Using optB88-vdW in SIESTA, I searched 13 crystals that contain oxygen for a Debye temperature of 547.42 K, within 20.00 K, one calculation at a time.

The mean atomic mass is already known for all candidates, as listed here:

| candidate | structure | mean atomic mass (u) |
|---|---|---|
| Rb2Sn2O5 | P4/mmm | 54 |
| TiO2 | P4_2/mnm | 27 |
| Mg4SiPbO8 | F-43m | 33 |
| LaGaO3 | cubic perovskite | 51 |
| Sc2AsPO8 | I-4m2 | 27 |
| SrO | zinc blende | 52 |
| Ba2TiPbO6 | Fm-3m | 63 |
| ZnCd3O4 | Pm-3m | 58 |
| Cu2O | Pn-3m | 48 |
| IrO2 | I4_1/amd | 75 |
| Mg3ZnO4 | P4/mmm | 25 |
| ZrO2 | P4_2/nmc | 41 |
| Mg3ZnO4 | R-3m | 25 |

In earlier results for crystals that contain oxygen, a higher mean atomic mass is mostly paired with a lower Debye temperature. I used that pattern to decide which candidate to try.

I started with IrO2, which gives 389.36 K. The result is below the target, so I picked Ba2TiPbO6, whose mean atomic mass is lower at 63 u. It gives 462.92 K. Drawing a straight line through the last two results, I expect the target near a mean atomic mass of 49 u. The closest candidate left is Cu2O, at 48 u, which gives 115.44 K. The result for Cu2O moved away from the target, against the rule of thumb, so the mean atomic mass is not all that counts. I carried on with the search. Falling short of the target, I turned to a crystal with a lower mean atomic mass, Mg3ZnO4 (P4/mmm) at 25 u. It gives 780.24 K. The linear estimate from the last two results is a mean atomic mass of about 33 u. Mg4SiPbO8, with 33 u, is nearest among those left and gives 549.67 K. With this, the search is over: this crystal is the one I was after.